Among 10 films that contain zinc, an electron affinity of 3.62 eV, within 0.06 eV, is sought. Each candidate is calculated in turn with PBE+D3 in GPAW. All calculations used structures relaxed earlier with PBE. Earlier calculations give the band gap for each candidate, as follows.

```
candidate         crystal structure    film  band gap (eV)
MgZnCdTe3(11-20)               P3m1   9.1 Å            1.8
ZnCdTe2(11-20)                 P3m1   6.7 Å            1.9
ZnO(001)                  rock salt  13.0 Å            0.7
ZnSn2O5(001)                   Cmcm  15.6 Å            0.6
MgZnSe2(11-20)                 P3m1   8.3 Å            2.4
ZnSnO3(100)                    C2/m  10.4 Å            1.6
ZnS(11-20)                 wurtzite   7.7 Å            2.7
ZnBe3O4(010)                   Amm2   6.8 Å            0.5
Zn2TeSe(11-20)                 P3m1   8.4 Å            1.9
Zn2SeS(10-10)                P6_3mc  10.3 Å            1.4
```

Earlier results for films that contain zinc show that a larger band gap mostly goes with a smaller electron affinity. This guides the choice of candidates.

Zn2TeSe(11-20) is calculated first and gives 3.70 eV. This is too high, so the next candidate has a larger band gap: MgZnSe2(11-20), with 2.4 eV. It gives 3.69 eV. Too high. Next is a crystal with a larger band gap: ZnS(11-20), at 2.7 eV. It gives 3.60 eV. This meets the target within the tolerance, so the search ends here with this crystal.